## Finding the share of In replaced by Ga that gives In5Sb3P2 (Imm2) a wanted lattice parameter a

For In5Sb3P2 (Imm2), we search for the share of In replaced by Ga that yields a lattice parameter a of 4.403 Å, allowing a deviation of 0.010 Å. Each trial is a calculation with LDA in SIESTA. A run is possible at each of 0, 20, 60, 80 and 100 %, and these are the only settings we can use.

At 60 %, the initial run gives a value of 4.250 Å. Because the value falls short of the target and one point alone does not reveal the trend, we add a run at 0 %, which yields 4.410 Å. Since this is within the tolerance, no further runs are needed, and the search ends after two runs.